Among 12 crystals of space group R3m that contain carbon, a crystal is sought whose density is 3.661 g/cm³, within 0.200 g/cm³. Each candidate is calculated in turn with PBE, using the unnamed plane-wave code.

The mean atomic mass is already known for each candidate and is listed below.

```
candidate  mean atomic mass (u)
TaSi4C5                   35.33
HfNbW2C3                  96.44
ZrSi6C7                   24.56
Nb4CrCN4                  49.17
SiSn2C5                   40.70
Nb4WCN4                   62.35
NbBC2                     31.93
HfVCN                     63.86
GeSn4C3                   72.94
TiTaNb2C3                 64.38
Nb4MoCN4                  53.56
TaVSiC                    68.00
```

Among crystals of space group R3m that contain carbon, a higher mean atomic mass has in earlier results mostly gone with a higher density. The search makes use of this.

The first candidate is Nb4WCN4, whose density comes out as 9.556 g/cm³. This is too high, so a crystal with a lower mean atomic mass is taken next: ZrSi6C7, whose mean atomic mass is 24.56 u. It gives 3.614 g/cm³. This crystal fulfils the requirement. No further candidates are examined.